Among 12 crystals that contain indium, we seek an elastic constant C13 of 32.24 GPa, allowing a deviation of 3.00 GPa. Calculations with PET-OMat-S in UPET proceed one candidate at a time. Earlier calculations give the mean nearest-neighbour distance of each candidate, as the following table lists.

```
candidate     structure  mean nearest-neighbour distance (Å)
In4As2PN          P-42m                                 2.41
YInN2            P4/mmm                                 2.41
CuInS2            P-4m2                                 2.37
Al2Ga3In3Sb8       P3m1                                 2.74
Ga2InN3           P-3m1                                 2.19
Ga3In2N5            R3m                                 2.02
LaInAs           I4_1md                                 2.94
AlGa2In3Sb6        P3m1                                 2.75
NaLiIn2Te2        P-3m1                                 3.25
Al2In3AsP4          R3m                                 2.47
AlIn7Sb5P3         P3m1                                 2.68
ScIn2N3           P-3m1                                 2.31
```

The choice of the next candidate follows a trend seen in earlier results for crystals that contain indium: a larger mean nearest-neighbour distance mostly comes with a lower elastic constant C13. The first candidate is Al2Ga3In3Sb8, and its elastic constant C13 comes out as 20.59 GPa. Since the result falls short of the target, the next candidate has a smaller mean nearest-neighbour distance. We take Al2In3AsP4 (2.47 Å) and find 34.08 GPa. The crystal therefore satisfies the condition, and the search stops here.